Target transverse strain of In3Ru (P4_2/mnm): scan in strain along [110] under uniaxial stress

This section finds the strain along [110] under uniaxial stress giving In3Ru (P4_2/mnm) a transverse strain of -1.08 %, within 0.10 %, using SevenNet-l3i5 calculations in SevenNet. No runs are provided outside the set -3, -1.5, +1.5 and +3 %.

Run 1: -3 %, result 1.22 %.

+1.5 % is chosen next. The value so far is too high, and a crystal that is stretched in one direction usually shrinks across it. The run with +1.5 % gives -0.58 %.

A straight line through the last two runs reaches the target at about +2.8 %. The nearest available setting is +3 %, which gives -1.13 %.

This value meets the target within the tolerance, and the search is finished after three runs.